Suppose we want the band gap of SiGe3 (P-4m2) to be 0.23 eV, give or take 0.02 eV. What biaxial strain in the (100) plane is needed? Calculations with r2SCAN, using the unnamed plane-wave code, will tell us. Runs are possible at -3, -2, -1 and 0 %, and at no other settings in between or beyond these.

We begin at 0 %, which gives 0.56 eV. Our first run sat at one end of the range of settings, and the value it gave was too high. The only way forward is towards the other end, so we try −1 % next and obtain 0.49 eV. We are getting closer, but not yet there. Going further, to −2 %, gives 0.40 eV. A linear estimate from the last two runs points to about −3.9 %. The nearest setting we can use is −3 %, and it gives 0.23 eV. That is close enough to the target of 0.23 eV, and we can stop.